This search looks for the strain along [010] under uniaxial stress at which the volume per atom of PdPtTe2Se2 (Pm) equals 21.669 Å³ within 0.020 Å³. Each run is a PBEsol calculation in VASP. Runs are possible at -1.2, 0, +1.2 and +2.4 %, and at no settings outside this list.

Starting at 0 %, I get 21.636 Å³.
The value so far is too low. Since stretching a crystal usually gives it more volume, I moved to +2.4 %, which gave 21.781 Å³.
Since the target falls between the values at 0 % and +2.4 %, I try +1.2 % next and get 21.712 Å³.
No setting meets the target. Settings 0 % and +1.2 % are neighbours, and 21.669 Å³ falls between their results, yet both miss by more than the tolerance. I report 0 % as the closest, at 21.636 Å³, and note that linear interpolation puts the target near +0.5 %.